Using PBE in the unnamed plane-wave code, we search for the isotropic strain at which the pressure of V2AlC (P6_3/mmc) comes to 27.5 GPa, allowing a deviation of 2.0 GPa. The calculations cover only the settings -3.83, -3.15, -2.83, -0.99, -0.78, +0.36 and +3.78 %.

At -3.15 %, the starting point, the calculation yields 20.5 GPa. So far the value is too low. Given that compressing the lattice raises the pressure, the search turns to -3.83 %, where the calculation yields 26.2 GPa. This meets the target 27.5 GPa within the tolerance and ends the search after two runs.